## Searching crystals that contain tin for a wanted density of states near the Fermi level

Task: which of 13 crystals that contain tin has a density of states near the Fermi level of 0.36 states/eV per atom, within 0.02 states/eV per atom? We calculate the density of states near the Fermi level with PBEsol in VASP, one candidate at a time. Before these calculations, the structures were relaxed with a different method, PBE+D3(BJ). The table below lists the known mean atomic mass of each candidate.

| candidate | mean atomic mass (u) |
|---|---|
| VSnTe4 (P3m1) | 113.34 |
| TaSnTe4 (P3m1) | 135.01 |
| TiSnSe4 (C2/m) | 80.41 |
| NbSnTe4 (P3m1) | 120.34 |
| Ge3SnC4 (P3m1) | 48.08 |
| NbSnSe2S2 (Pm) | 72.28 |
| MoSnSe2S2 (Pm) | 72.79 |
| Sn3Te2Se4 (P-3m1) | 103.02 |
| TiSnTe4 (P3m1) | 112.83 |
| HfSnSe2S2 (Cm) | 86.54 |
| TiSnPbC (Pmm2) | 96.45 |
| VSnSe2S2 (P-6m2) | 65.29 |
| VSn2Se3S3 (P3m1) | 69.05 |

Among crystals that contain tin, the density of states near the Fermi level is mostly higher where the mean atomic mass is higher. This is known from earlier results. We choose candidates with it in mind. For VSn2Se3S3, the first candidate, the density of states near the Fermi level is 0.25 states/eV per atom. This falls short. We try TiSnSe4, with a higher mean atomic mass of 80.41 u. It gives 0.35 states/eV per atom. The search ends here, after two runs. This is the crystal we looked for.